I looked for the share of Ba replaced by Sr at which Ba2TaInO6 (P4/mmm) has a lattice parameter c of 8.585 Å, within 0.010 Å. The runs used PBE in VASP. The calculations can only be done at 0, 25, 50, 75 and 100 %, so those are the values to pick from.

The starting point was 100 %, which gave 8.379 Å. Since the first setting sits at the edge of the range and fell short, only one direction is open. I ran 50 % next. The result is 8.481 Å.

Right direction, not far enough. I moved on to 0 %, and got 8.580 Å. So 0 % does it, with 8.580 Å. In total I needed three runs.

The table below lists every run in order.

<table>
<tr><th>share replaced (%)</th><th>c (Å)</th></tr>
<tr><td>100</td><td>8.379</td></tr>
<tr><td>50</td><td>8.481</td></tr>
<tr><td>0</td><td>8.580</td></tr>
</table>